This experiment determines, with SevenNet-0 in SevenNet, the biaxial strain in the (0001) plane at which La2ScAlO6 (R-3) has a volume per atom within 0.03 Å³ of 12.57 Å³. The available settings are limited to -1.6, -0.8, 0, +0.8 and +1.6 %, and each run uses one of these.

An initial run at +0.8 % returns 12.44 Å³.
The current result is too low. It is known that stretching a crystal usually gives it more volume, so the search moves to +1.6 %, where the value is 12.57 Å³.
With this result inside the tolerance, the search is concluded.